**Selection by longitudinal speed of sound among crystals of space group Pm that contain phosphorus**

Among 14 crystals of space group Pm that contain phosphorus, one with a longitudinal speed of sound of 4.01 km/s, within 0.10 km/s, is sought. Candidates are calculated one at a time with PBEsol in VASP 6.6.1.

The mean nearest-neighbour distance of each candidate is known from earlier calculations:

| candidate | mean nearest-neighbour distance (Å) |
|---|---|
| Ga2In2SbAsP2 | 2.454 |
| Al3GaSb2AsP | 2.468 |
| Al4Sb2AsP | 2.474 |
| Ga6Sb3AsP2 | 2.463 |
| GaInAsP | 2.426 |
| Al3GaSbAs2P | 2.443 |
| AlGa2InSb3P | 2.539 |
| Al2In2SbAsP2 | 2.464 |
| Al4AsP3 | 2.378 |
| In3SbAsP | 2.617 |
| AlGa2BP2N2 | 1.858 |
| Al2GaBP2N2 | 1.868 |
| Al4As3P | 2.416 |
| Al6As5P | 2.429 |

For crystals of space group Pm that contain phosphorus, earlier results link a larger mean nearest-neighbour distance mostly to a lower longitudinal speed of sound. The search uses this to choose candidates.

For Al6As5P, the first candidate, the longitudinal speed of sound is 6.07 km/s. Too high. Next is In3SbAsP, whose mean nearest-neighbour distance is larger at 2.617 Å, giving 4.00 km/s. The result is within the tolerance, and this crystal is the one sought.